## A survey of crystals that contain lead in search of a wanted band gap

Suppose we need a crystal with a band gap of 3.23 eV, within 0.10 eV, from a set of 11 crystals that contain lead. Calculations with mBJ in VASP are done for one candidate after another. Before these calculations, all structures were relaxed with r2SCAN. We already know the mean atomic mass of every candidate, as the table below shows.

| candidate | structure | mean atomic mass (u) |
|---|---|---|
| Ba4Zr2HfPbO12 | I4/mmm | 65 |
| SrTl2PbI6 | C2/m | 146 |
| CdPb2Te3 | P-3m1 | 152 |
| YTaPb2O6 | Pmm2 | 78 |
| Sn2PbTe3 | P-3m1 | 138 |
| Ba2PdPbO4 | I4/mmm | 82 |
| Mg2Pb | antifluorite | 85 |
| Mg2PbTe2Se | Imm2 | 98 |
| LaTaPb2O6 | C2/m | 83 |
| ScTaPb2O6 | Amm2 | 74 |
| BaZrHfPbO6 | Pmmm | 71 |

In earlier results for crystals that contain lead, the mean atomic mass and the band gap mostly move in opposite directions, those with a higher mean atomic mass having a smaller band gap. We follow this trend in choosing. A first calculation for CdPb2Te3 yields a band gap of 0.57 eV. Being below the target, this points to a lower mean atomic mass, so we try Mg2PbTe2Se at 98 u. It yields 1.99 eV. This is too low, so we turn to a crystal with a lower mean atomic mass: ScTaPb2O6, with 74 u. It gives 3.74 eV. From a linear estimate based on the last two candidates, a mean atomic mass of about 81 u should meet the target. The nearest remaining crystal is Ba2PdPbO4, with 82 u, and its result is 0.00 eV. A linear estimate from the last two results suggests a mean atomic mass near 75 u. The closest remaining candidate is YTaPb2O6, at 78 u, which yields 3.17 eV. This crystal is the one we were looking for, found after five runs.